Goal: find the share of Na replaced by K at which the lattice parameter a of Na6MnCl8 (Fm-3m) reaches 11.637 Å, within 0.060 Å. Calculations with PBEsol in the unnamed code. The available settings are 0, 33.3, 66.7, 83.3 and 100 %, and no others can be run.

At 66.7 % the result is 12.003 Å. The value is above target. To find the direction, a second run at 100 % gives 12.294 Å. The last two runs put the target at about 25 % on a straight line. The closest setting, 33.3 %, gives 11.638 Å. The target is met within tolerance after three runs. No further runs.

Runs so far, in the order they were carried out:

| share replaced (%) | a (Å) |
|---|---|
| 66.7 | 12.003 |
| 100 | 12.294 |
| 33.3 | 11.638 |